Our task is to find the pressure at which Sn2SeS3 (Cm) has a lattice parameter c of 6.3722 Å, within 0.0070 Å. Calculations with PBE+D3(BJ), run in GPAW, will answer it. Only the settings 0, 1.5, 3 and 6 GPa are open to calculation, and no values in between can be tried.

At 0 GPa, the starting point, the result is 6.4112 Å. So far the value is too high. Physics gives a clear hint here: pressure usually shortens the lattice parameters. Following that hint, we move to 1.5 GPa and obtain 6.3742 Å. This result lies within the tolerance, which completes the search.